## Going through crystals that contain nickel to match a longitudinal speed of sound

The goal is to find, among 10 crystals that contain nickel, one with a longitudinal speed of sound of 3.214 km/s to within 0.100 km/s. We compute the longitudinal speed of sound candidate by candidate, using MACE-MPA-0 in MACE 0.3.16.

For every candidate, we already know the mean atomic mass, listed here:

| candidate | structure | mean atomic mass (u) |
|---|---|---|
| CoNi3SiGe | P3m1 | 56.0 |
| Co3Ni | P4/mmm | 58.9 |
| NiAu2Pt | P2/m | 161.9 |
| NiPd3Si2Ge2 | Pm | 72.4 |
| CoNi2Cu4 | Imm2 | 61.5 |
| NiSn2 | P-3m1 | 98.7 |
| NiRhRu2 | P3m1 | 90.9 |
| Ni2PtRuSi2Ge2 | Pm | 76.9 |
| ScNbNi2 | Pm | 63.8 |
| ZnNiBi2 | P-3m1 | 135.5 |

Here is what guides the choice: among crystals that contain nickel, a higher mean atomic mass mostly goes with a lower longitudinal speed of sound, going by earlier results.

Our first calculation is for NiRhRu2, which comes to 6.278 km/s.

That is too high, so a crystal with a higher mean atomic mass comes next: ZnNiBi2, with a mean atomic mass of 135.5 u. It gives 3.146 km/s.

So the search is over, since this crystal is the one being looked for.